Finding the share of Si replaced by Ge that gives Si (diamond) the wanted bulk modulus

We seek the share of Si replaced by Ge at which Si (diamond) attains a bulk modulus of 89.47 GPa to within 1.00 GPa, determining it through Tersoff calculations in LAMMPS 22 Jul 2025. It should be kept in mind that the available settings are limited to 0, 37.5, 50, 87.5 and 100 %.

The opening run is made at 87.5 % and returns 78.32 GPa. The result falls short of the target, but one run alone does not reveal which way to move, so a further calculation at 100 % follows and gives 75.86 GPa. On a linear estimate the target lies at about 31 %, and at 37.5 %, the nearest setting available, one obtains 89.05 GPa. Since this meets the target of 89.47 GPa within the tolerance, the search ended here, having required three runs in all.